r2SCAN calculations in the unnamed plane-wave code are used to find the thickness of a film with (110) faces at which ScAuSn (half-Heusler) has a work function of 4.18 eV, to within 0.01 eV. Only the settings 6.9, 11.5, 16.1 and 20.7 Å are open for runs.

Initial setting 6.9 Å gives 4.38 eV. The first run used a setting at one end of the available range, and its value came out too high. Only settings on one side remain, so the next run uses 11.5 Å. It gives 4.18 eV. This meets the target within the tolerance, and no further runs are needed.